Using PBEsol in Quantum ESPRESSO, I searched for the pressure at which HfTi2NiSi4 (Pm) has a lattice parameter c of 5.997 Å, with a tolerance of 0.040 Å. The calculations were limited to the settings 0, 5, 10, 15 and 20 GPa. Any answer therefore refers to one of these values rather than to a point in between.

I started at 0 GPa, which gives 6.529 Å. It is known that pressure usually shortens the lattice parameters. As the result up to this point was too high, this pointed towards 10 GPa, which gave 5.987 Å. Since this is within the tolerance, the search stopped at this point, having taken two runs.